## GaIn3N4 (P3m1): biaxial strain in the (10-10) plane required for a target volume per atom

Aim: find the biaxial strain in the (10-10) plane at which GaIn3N4 (P3m1) has a volume per atom of 15.28 Å³, within 0.02 Å³. Calculations with CHGNet 0.3.0 in the chgnet package. Runs can be set up at 0, +1.2, +2.4 and +3.6 %. Intermediate settings are not possible.

Run 1, at 0 %, gives 14.98 Å³. Value too low at this point. Because stretching a crystal usually gives it more volume, the correction points toward +1.2 %. Run at +1.2 %: 15.13 Å³. Straight-line estimate: +2.4 %. Next run at the nearest available setting, +2.4 %. Result 15.28 Å³. The target was 15.28 Å³, and this result is within tolerance. Done.